Calculations with PBEsol in GPAW 26.7.0 were used to determine the biaxial strain in the (10-10) plane at which Ag (hcp) attains a density of 10.846 g/cm³, within 0.020 g/cm³. Within this study, runs can be made at -1.2, 0, +1.2 and +2.4 % and at no other setting.

At 0 %, the initial calculation yields 10.729 g/cm³.

At this stage the result was too low. It is known that stretching a crystal usually lowers its density, so -1.2 % was chosen next, giving 10.845 g/cm³. Since this result is within the tolerance, no further runs were needed. In total, the search took two runs.